## A target mean nearest-neighbour distance among crystals of space group I-42d

Using LDA in VASP, we calculate the mean nearest-neighbour distance of 10 crystals of space group I-42d one after the other until one of them comes within 0.030 Å of 1.596 Å. Below are the candidates together with their known mean atomic mass.

<table>
<tr><th>candidate</th><th>mean atomic mass (u)</th></tr>
<tr><td>HfSi2N4</td><td>42</td></tr>
<tr><td>ZnSiSb2</td><td>84</td></tr>
<tr><td>ZnSiAs2</td><td>61</td></tr>
<tr><td>MgTiN2</td><td>25</td></tr>
<tr><td>InCuTe2</td><td>108</td></tr>
<tr><td>SiO2</td><td>20</td></tr>
<tr><td>SnS2</td><td>61</td></tr>
<tr><td>BeSiN2</td><td>16</td></tr>
<tr><td>ZnSiP2</td><td>39</td></tr>
<tr><td>MgZnO2</td><td>30</td></tr>
</table>

For crystals of space group I-42d, earlier calculations show that the mean nearest-neighbour distance is mostly larger where the mean atomic mass is higher. We made use of this trend when choosing candidates.

For SnS2, the first candidate, the calculated mean nearest-neighbour distance is 2.402 Å. Since the value is too high, the next choice is SiO2, with a lower mean atomic mass of 20 u. Its result is 1.613 Å. This crystal therefore meets the requirement, which completes the search after two runs.